The question is at which pressure the volume per atom of Co2Sn3Pb (Fmm2) reaches 17.17 Å³, within 0.05 Å³. Calculations with PBEsol in GPAW answer it. Runs are available only at 0, 2, 4, 6 and 8 GPa.

The search starts at 2 GPa. This gives 17.97 Å³. The result so far is too high. Since pressure lowers the volume per atom, the next setting is 4 GPa. It gives 17.69 Å³. By a linear estimate from the last two runs, the target lies at about 7.7 GPa. The next run is at 8 GPa, the closest setting. It gives 17.19 Å³. The result is close enough to the target. The search took three runs.